To find the biaxial strain in the (001) plane that gives Cu3Ag3Sn2 (Pmm2) an in-plane stress of 1.109 GPa (within 0.200 GPa), I ran a series of r2SCAN calculations in VASP. The set of settings is fixed at -2, -1, +1 and +2 %, and runs outside that set are not possible.

At +2 % the result is 2.093 GPa. Here it helps to recall that more stretching needs more tensile stress. The value is currently too high, so the next run uses -1 % and gives -0.953 GPa.

Fitting a straight line to the last two runs gives roughly +1.0 %. Taking the nearest available setting, +1 %, the result is 1.030 GPa. That falls within the tolerance around the target, which ends the search.